# Adjustment of biaxial strain in the (111) plane for a prescribed band gap of SrS (rock salt)

For SrS (rock salt), the biaxial strain in the (111) plane is to be found at which the band gap equals 3.86 eV to within 0.01 eV. The question is answered by calculations with G0W0@PBE, using ABINIT 10.8.3. All calculations were performed on structures previously relaxed with PBEsol. No settings other than 0, +1.5, +3 and +4.5 % were considered in the calculations.

The search is started at 0 %, where 3.99 eV is obtained.

A value that was too high was obtained in the first run, which used one of the two extreme settings. The remaining candidates all lay on one side, and +3 % was taken next. The result was 3.90 eV.

The target is estimated at about +4.3 % by a straight line through the two latest runs. The nearest setting that can be used is +4.5 %, and it gives 3.86 eV.

The target 3.86 eV is thereby reached within the tolerance, and no further runs were made.